# Screening crystals with the half-Heusler structure for a target Young's modulus

The Young's modulus is to be calculated, candidate by candidate, for 13 crystals with the half-Heusler structure until one matches 103.2 GPa within 6.0 GPa. All runs use PET-MAD-S 1.6 in UPET.

The table lists the formation energy for every candidate, taken from previous calculations.

| candidate | formation energy (eV/atom) |
|---|---|
| InIrBi | -0.1212 |
| LiAlSn | -0.2322 |
| BaHF | -2.4253 |
| HfRuTe | -0.6771 |
| NaBeAs | -0.2185 |
| PdPtSi | -0.7319 |
| LiZnP | -0.6690 |
| InPtSn | -0.5692 |
| InAgAu | -0.0772 |
| HfNF | -2.5980 |
| CaHgBi | -0.5257 |
| ScAuGe | -0.7551 |
| ScAuSn | -0.8392 |

For crystals with the half-Heusler structure, a lower Young's modulus has mostly been found together with a higher formation energy, and the selection relies on this. First, InAgAu is calculated, yielding 7.5 GPa. Since the value lies below the target, we choose ScAuSn, a crystal with a lower formation energy (-0.8392 eV/atom). It returns 113.8 GPa. From a straight line through the latest two points, the target corresponds to a formation energy of about -0.7632 eV/atom. We calculate ScAuGe (-0.7551 eV/atom), the closest match, and obtain 101.8 GPa. The search concludes with this crystal, which matches the target.